Tuning the mean nearest-neighbour distance of ZrTa2Nb3N6 (Cm) by strain along [001] under uniaxial stress

Find the strain along [001] under uniaxial stress at which ZrTa2Nb3N6 (Cm) has a mean nearest-neighbour distance of 2.1885 Å, within 0.0007 Å. The runs use PET-MAD-S 1.6 in UPET. Runs are possible only at -1.5, -0.75, 0, +0.75 and +1.5 %.

The first run, at +1.5 %, gives 2.1964 Å.
The value is too high. We know that stretching a crystal usually moves its atoms apart, so +0.75 % is the setting to try, and it yields 2.1961 Å.
The last step pointed the right way but stopped short. At 0 %, further on, the result is 2.1935 Å.
Drawing a straight line through the last two points puts the target near -1.44 %. We run the nearest setting, -1.5 %, and get 2.1821 Å.
The last two runs, joined by a straight line, meet the target at about -0.66 %. At -0.75 %, the nearest setting, the result is 2.1886 Å.
This lies within the tolerance, so the search ends after five runs.